**Target surface energy in films that contain indium: a candidate search**

The question is which of 10 films that contain indium has a surface energy of 0.459 J/m², within 0.040 J/m². The surface energy is calculated for one candidate at a time with PET-OMAD-S in UPET 0.3.1.

Values of mean nearest-neighbour distance known from earlier calculations are listed below for each candidate:

| candidate | crystal structure | film | mean nearest-neighbour distance (Å) |
|---|---|---|---|
| In2SbAs(11-20) | P3m1 | 6.7 Å | 2.671 |
| In2CN(11-20) | R-3m | 10.0 Å | 2.288 |
| AlInAs2(11-20) | R3m | 4.2 Å | 2.485 |
| In3SbAsP(11-20) | P3m1 | 8.7 Å | 2.612 |
| Ga4InP5(100) | Imm2 | 5.9 Å | 2.351 |
| In2AgAsSe2(100) | I-4m2 | 4.3 Å | 2.553 |
| In2S3(0001) | R-3c | 8.9 Å | 2.574 |
| InAlN2(010) | Pna2_1 | 10.0 Å | 1.919 |
| YIn3(111) | Cu3Au type | 5.3 Å | 3.089 |
| AlIn3As2P2(010) | Cm | 4.1 Å | 2.442 |

Earlier results for films that contain indium indicate that those with a larger mean nearest-neighbour distance mostly have a lower surface energy, and the choice was guided by this.

The search begins with In2SbAs(11-20). Its surface energy comes out as 0.411 J/m². This is too low, so a crystal with a smaller mean nearest-neighbour distance is taken next: In3SbAsP(11-20), with a mean nearest-neighbour distance of 2.612 Å. It gives 0.466 J/m². The search therefore stops here, since this is the crystal that was sought.